## Locating a chosen minimum direct gap among crystals of three elements

This search looks for a minimum direct gap of 4.13 eV, within 0.10 eV, among 12 crystals of three elements. Each candidate is calculated in turn with LDA in VASP. We used structures relaxed previously with rVV10. The mean atomic mass is already known for every candidate, as listed below.

| candidate | structure | mean atomic mass (u) |
|---|---|---|
| Cd3PbO4 | I4mm | 76.05 |
| WMoO6 | Pmn2_1 | 46.97 |
| SnPbBr4 | P4/nmm | 107.59 |
| AlB3N4 | C2/m | 14.43 |
| ZnH6C2 | P2_1/c | 10.61 |
| WMo3Se12 | Pm | 88.71 |
| PbSeO3 | P2_1/m | 66.83 |
| ZnPb2F6 | I4/mmm | 65.97 |
| In2SiS3 | P-1 | 58.98 |
| ZrSn3Se8 | P-3m1 | 89.93 |
| GePbO2 | P4/nmm | 77.96 |
| WTeSe | P6_3mc | 130.14 |

Previous results on crystals of three elements indicate that the minimum direct gap is mostly smaller where the mean atomic mass is higher. The search relies on this trend.

The first candidate is SnPbBr4. Its minimum direct gap comes out as 1.51 eV. The result is too low. We therefore pick a crystal with a lower mean atomic mass: WMoO6, at 46.97 u. It gives 2.18 eV. This falls short of the target. The next candidate has a lower mean atomic mass. We choose ZnH6C2, with 10.61 u, which yields 4.11 eV. This lies within the tolerance, so this crystal is the one looked for.